This search looked for the pressure that brought the mean nearest-neighbour distance of CdGeAs4P2 (P-6m2) to 2.5748 Å, with a tolerance of 0.0050 Å, using PBEsol in VASP. The workflow allowed runs at 0, 3, 6 and 12 GPa and at no other settings.

The search began at 0 GPa, which gave 2.6026 Å. The run left the value too high. As pressure usually brings the atoms closer together, the setting was moved to 3 GPa, and the result was 2.5751 Å. This value was accepted as within the tolerance, which ended the search.